# Search over pressure for a given volume per atom of Y2GaIn2As (Amm2)

Aim: find the pressure at which the volume per atom of Y2GaIn2As (Amm2) reaches 23.23 Å³, within 0.03 Å³. Calculations with PBE in VASP 6.6.1 answer this. Only the settings 0, 0.5, 1 and 1.5 GPa can be computed.

The first run, at 0 GPa, gives 23.59 Å³.

The value so far is too high. Since pressure lowers the volume per atom, the next setting is 0.5 GPa. It gives 23.40 Å³.

Drawing a straight line through the last two results points to about 0.95 GPa. The next run is at 1 GPa, the nearest possible. It gives 23.22 Å³.

The target 23.23 Å³ is met within the tolerance. The search ends here.